Searching films with (100) faces for a specified surface energy

This search looks for a crystal with a surface energy of 0.8 J/m², within 0.1 J/m², among 9 films with (100) faces. Each candidate is calculated separately with PET-OMat-S+D3(BJ) as implemented in UPET.

The table below lists the mean nearest-neighbour distance of each candidate, taken from earlier calculations.

| candidate | crystal structure | film | mean nearest-neighbour distance (Å) |
|---|---|---|---|
| Mg2SiSnN4(100) | I-4 | 4.7 Å | 1.90 |
| Ga3Sb2As(100) | I-4m2 | 6.3 Å | 2.57 |
| Hg5Te3Se2(100) | C2 | 20.5 Å | 2.67 |
| LiAg3Cl4(100) | C2/m | 12.8 Å | 2.57 |
| Sc3In2N5(100) | C2/m | 14.0 Å | 2.15 |
| MgCd2Se3(100) | I-4m2 | 8.6 Å | 2.58 |
| AlIn2AsP2(100) | Imm2 | 4.2 Å | 2.41 |
| GaIn2Sb3(100) | I-4m2 | 6.8 Å | 2.77 |
| MgSiN2(100) | Pna2_1 | 7.9 Å | 1.77 |

Earlier results for films with (100) faces show that those with a larger mean nearest-neighbour distance mostly have a lower surface energy. This guides the choice of candidates.

The first candidate is Sc3In2N5(100), with a calculated surface energy of 3.2 J/m². As the result lies above the target, GaIn2Sb3(100) is chosen next for its larger mean nearest-neighbour distance of 2.77 Å. It yields 0.6 J/m². Joining the two latest results by a straight line gives a mean nearest-neighbour distance of roughly 2.72 Å for the target. Among those left, Hg5Te3Se2(100), with 2.67 Å, lies nearest. Its result is 0.4 J/m². For Hg5Te3Se2(100), the result departs from the target instead of approaching it. This indicates that the mean nearest-neighbour distance does not account for everything. The search continues nonetheless. As the result lies below the target, Ga3Sb2As(100) is chosen next for its smaller mean nearest-neighbour distance of 2.57 Å. It yields 0.7 J/m². The result agrees with the target of 0.8 J/m² within the tolerance, and this crystal is therefore the one that was sought.